Tuning the mean nearest-neighbour distance of Pt3Se4S2 (single layer): a search over share of Se replaced by Te

The aim is to find the share of Se replaced by Te at which the mean nearest-neighbour distance of Pt3Se4S2 (single layer) reaches 2.46 Å, to within 0.01 Å. This is determined from calculations with r2SCAN in VASP. Calculations are available only at 0, 25, 50, 75 and 100 %.

At 0 %, the first calculation gives 2.44 Å.

With the first result too low at an end of the range, only one side of the settings was left to try. Setting 25 % came next and yielded 2.46 Å. The result is within the tolerance, and no further runs are needed.